Which of 12 crystals that contain germanium reaches an effective hole mass of 1.101 mₑ, within 0.030 mₑ, is settled by calculation. With LDA in VASP, the candidates are treated one at a time. Before these calculations were made, the structures were relaxed with rVV10, a different method.

Previous calculations provide the band gap for all candidates. They are shown in the table that follows.

```
candidate             band gap (eV)
Ge4PbTe4S (R3m)                0.65
HfGe3Sn2O9 (P4mm)              1.52
Ge2BrN (Pmn2_1)                0.89
ZnGeO2 (P4/nmm)                1.11
Ge3Sn2Pb3Te2Se6 (Cm)           0.69
HfTi2Ge3O9 (P4mm)              1.47
Ge4Sn4TeSe7 (Pm)               0.62
Ge4SnTe4S (R3m)                0.58
GeSnO2 (Cmc2_1)                1.42
GeSe (Pnma)                    0.77
MgGeO2 (P4/nmm)                1.36
Ge2SeS (P2_1/m)                0.96
```

For crystals that contain germanium, previous results indicate that the band gap and the effective hole mass tend to rise together, those with a larger band gap mostly having a larger effective hole mass. We use this to pick candidates.

Starting with GeSe, we find an effective hole mass of 0.417 mₑ. To bring the value up, we move to a larger band gap and take GeSnO2, at 1.42 eV. The calculation gives 1.113 mₑ. With this, the crystal that matches the target of 1.101 mₑ has been found.